This page follows a search among 8 crystals of two elements for a density of 3.91 g/cm³, within 0.40 g/cm³. Each candidate gets its own optB86b-vdW calculation in VASP 6.6.1. We start from the mean atomic mass, already known for all candidates:

| candidate | structure | mean atomic mass (u) |
|---|---|---|
| CoPt | WC type | 127.0 |
| NiW | P4/mmm | 121.3 |
| LiCl | rock salt | 21.2 |
| CrN | rock salt | 33.0 |
| ZrAl3 | I4/mmm | 43.0 |
| IrGe | Pnma | 132.4 |
| RhRu | P4/mmm | 102.0 |
| InAg3 | P-3m1 | 109.6 |

For crystals of two elements, earlier results link a higher mean atomic mass to a higher density in most cases, and we pick candidates accordingly.

1. The first candidate is IrGe, and its density comes out as 13.78 g/cm³.
2. Too high, so we pick ZrAl3, with a lower mean atomic mass of 43.0 u, and get 4.13 g/cm³.

That hits the target: ZrAl3 gives 4.13 g/cm³, and the search ends after two runs.